## A target transverse speed of sound and where to find it among crystals of space group Cmcm

Here 10 crystals of space group Cmcm are checked one at a time for a transverse speed of sound of 3.56 km/s, to within 0.09 km/s, using PET-OMAD-S in UPET.

For reference, the table below gives the mean nearest-neighbour distance of the candidates, taken from earlier calculations.

<table>
<tr><th>candidate</th><th>mean nearest-neighbour distance (Å)</th></tr>
<tr><td>BaGe2Sn</td><td>2.91</td></tr>
<tr><td>NaMg2</td><td>3.18</td></tr>
<tr><td>InI</td><td>3.20</td></tr>
<tr><td>YVAl6</td><td>2.76</td></tr>
<tr><td>K2AuBi</td><td>3.12</td></tr>
<tr><td>Ag2SiO3</td><td>1.81</td></tr>
<tr><td>VGaO4</td><td>1.75</td></tr>
<tr><td>RbCuS2</td><td>2.47</td></tr>
<tr><td>Zr2HfAlN</td><td>2.37</td></tr>
<tr><td>SrSi</td><td>2.84</td></tr>
</table>

We can use a trend seen before in crystals of space group Cmcm: a larger mean nearest-neighbour distance mostly comes with a lower transverse speed of sound. It points to the next candidate. The search opens with RbCuS2, whose transverse speed of sound is 1.35 km/s. The result is too low. We move to Ag2SiO3, whose mean nearest-neighbour distance is smaller at 1.81 Å, and get 2.21 km/s. That is below the target. A crystal with a smaller mean nearest-neighbour distance should help, so VGaO4 (1.75 Å) is next, giving 3.60 km/s. That matches 3.56 km/s within the tolerance, so this is our crystal.